Finding the biaxial strain in the (001) plane at which Mg2ZnCdSeS3 (Cm) reaches a target strain normal to the plane

To find the biaxial strain in the (001) plane that gives Mg2ZnCdSeS3 (Cm) a strain normal to the plane of -3.356 % (within 0.300 %), I ran a series of PBEsol calculations in GPAW. Of all the settings one might want, only -2.4, -1.2, +1.2 and +2.4 % can actually be computed.

The first calculation is at +1.2 % and yields -1.722 %.

The value so far is too high. Since a crystal that is stretched in a plane usually gets thinner across it, the next setting to try is +2.4 %, which gives -3.515 %. That is within tolerance of the target, so the search stops here.